## Finding the right strain along [1-100] under uniaxial stress for the minimum optical phonon frequency of ZnO (wurtzite)

To find the strain along [1-100] under uniaxial stress at which ZnO (wurtzite) has a minimum optical phonon frequency of 105.5 cm⁻¹ (within 0.1 cm⁻¹), I did a series of PBE runs with SIESTA. The calculations can only be run at -1.6, -0.8, 0, +0.8 and +1.6 %.

At -1.6 %, the starting point, the result was 88.9 cm⁻¹. The opening run took the setting at one limit of the range and fell short. Every remaining candidate therefore lay on one side, and 0 % came next, giving 105.2 cm⁻¹. The change was in the right direction, only too small. The next run, further on at +0.8 %, gave 105.5 cm⁻¹. That falls within the tolerance, so no further runs were needed.